Among 10 crystals of two elements, which one reaches an elastic constant C12 of 126.7 GPa within 6.0 GPa? MACE-MPA-0 calculations in MACE test one candidate at a time.

The table gives the volume per atom of the candidates, known from earlier calculations.

```json
[
  {"candidate": "Co4Ir (I4/mmm)", "volume per atom (Å³)": 11.8},
  {"candidate": "NbP (WC type)", "volume per atom (Å³)": 15.5},
  {"candidate": "IrO2 (Pa-3)", "volume per atom (Å³)": 10.2},
  {"candidate": "NiSi (P2_13)", "volume per atom (Å³)": 11.2},
  {"candidate": "Ru2Ge3 (I4/mmm)", "volume per atom (Å³)": 14.6},
  {"candidate": "Ag5Sn (R32)", "volume per atom (Å³)": 19.0},
  {"candidate": "BiSb7 (R3m)", "volume per atom (Å³)": 33.0},
  {"candidate": "SiGe3 (P-6m2)", "volume per atom (Å³)": 22.7},
  {"candidate": "CoSi2 (fluorite)", "volume per atom (Å³)": 13.0},
  {"candidate": "PbTe (rock salt)", "volume per atom (Å³)": 35.4}
]
```

For crystals of two elements, earlier results link a larger volume per atom to a lower elastic constant C12 in most cases. The choice of the next candidate follows this trend. The first candidate is IrO2, with an elastic constant C12 of 190.1 GPa. Since the value lies above the target, Ag5Sn is chosen next for its larger volume per atom of 19.0 Å³. It yields 59.2 GPa. The last two results, joined by a straight line, call for a volume per atom near 14.5 Å³. Among those left, Ru2Ge3 (14.6 Å³) is closest. It gives 138.4 GPa. A straight line through the last two results puts the target at a volume per atom of about 15.2 Å³. Of the crystals left, NbP comes nearest (15.5 Å³) and gives 125.9 GPa. This crystal meets the target of 126.7 GPa within the tolerance and is the one that was looked for.